The aim was an in-plane stress of -3.44 GPa for Al4Ga4PN7 (Cm), to within 0.70 GPa, by adjusting the biaxial strain in the (010) plane. The calculations used MACE-MPA-0+D3(BJ) in MACE 0.3.16. The available settings are limited to -2.4, -1.2, +1.2 and +2.4 %, so the answer has to be taken from among these.

At +2.4 %, the calculation gives 7.07 GPa. Because more stretching needs more tensile stress, and the current value is too high, the appropriate next step is -1.2 %. The run there gives -3.65 GPa. That is close enough to the target of -3.44 GPa, and the search concludes after two runs.